We ask at which thickness of a film with (100) faces the minimum direct gap of MgH2 (rutile) reaches 3.411 eV, within 0.006 eV, and answer with PBEsol calculations in the unnamed code. Runs are available at 6.7, 11.2, 15.6 and 20.1 Å and at no other setting.

The search begins at 11.2 Å, which gives 3.386 eV. This is too low, and one run does not show which way to go, so we try 6.7 Å next. It gives 3.268 eV.

Since the result moves away from the target, we turn to the other side and run at 20.1 Å, which gives 3.410 eV. This falls inside the tolerance, and no further run is needed.